Which of 10 crystals that contain lanthanum has a minimum direct gap of 3.92 eV, within 0.10 eV? The minimum direct gap was calculated with PBE in SIESTA, one candidate at a time. Earlier calculations give the following values of formation energy for the candidates.

| candidate | structure | formation energy (eV/atom) |
|---|---|---|
| LaAl2BiO6 | I-42m | -2.719 |
| LaYSc2O6 | R32 | -3.573 |
| KLaZr2O6 | Pmm2 | -3.372 |
| BaLa3Sb3S | P-6m2 | -1.258 |
| LaIn2BO6 | R32 | -1.908 |
| LaGa2BO6 | R32 | -2.012 |
| LaAl2BO6 | R32 | -2.588 |
| Na3CaLaSe4 | P-43m | -1.378 |
| LaSc2BO6 | R32 | -3.033 |
| KLaHf2S6 | P4/mmm | -1.674 |

Among crystals that contain lanthanum, a higher formation energy has mostly gone with a smaller minimum direct gap in earlier results, and the search uses this.

Starting with LaIn2BO6, the calculated minimum direct gap is 1.12 eV.

Below the target, so the search turns to a lower formation energy. For LaYSc2O6, with a formation energy of -3.573 eV/atom, the result is 3.95 eV.

That settles it. This crystal is the one looked for, after two runs in total.